This entry records a search among 12 films with (111) faces for a surface energy of 1.6 J/m², within 0.1 J/m². I run EAM in LAMMPS 22 Jul 2025 for one candidate at a time.

Below is the mean nearest-neighbour distance of each candidate, taken from earlier calculations.

```
candidate   crystal structure    film  mean nearest-neighbour distance (Å)
FeCo3(111)         Cu3Au type   6.0 Å                                 2.49
Ni(111)                   fcc  16.0 Å                                 2.48
Al2Pd(111)       antifluorite  10.3 Å                                 2.57
FeNi3(111)         Cu3Au type  10.2 Å                                 2.49
Ag3Pd(111)         Cu3Au type   4.7 Å                                 2.73
Al2Pt(111)       antifluorite  13.6 Å                                 2.53
Fe(111)                   bcc   9.8 Å                                 2.45
Co(111)                   fcc  16.2 Å                                 2.49
CoPd3(111)         Cu3Au type   8.9 Å                                 2.64
Ag3Au(111)         Cu3Au type   7.0 Å                                 2.83
Co3Ag(111)         Cu3Au type   4.3 Å                                 2.48
Cu(111)                   fcc  16.4 Å                                 2.54
```

Earlier results for films with (111) faces show that those with a larger mean nearest-neighbour distance mostly have a lower surface energy. I use this to guide the choice.

I start with Ag3Au(111), which gives 0.9 J/m².

The value falls short, so the next candidate is CoPd3(111), with the smaller mean nearest-neighbour distance of 2.64 Å. I get 1.6 J/m².

The result for CoPd3(111) is 1.6 J/m², which meets the target. In total I made two runs.